Calculations with PBE+D3(BJ) in GPAW are used to find the biaxial strain in the (0001) plane at which the volume per atom of Nb2WMoS8 (P3m1) equals 18.54 Å³ within 0.05 Å³. Runs are restricted to 0, +1, +2 and +3 %, and the search is confined to these settings.

The search begins at 0 %, with a result of 17.95 Å³. It is known that stretching a crystal usually gives it more volume. Because the current value is too low, the next run used +2 % and obtained 18.56 Å³. This is within the tolerance. The search is complete after two runs.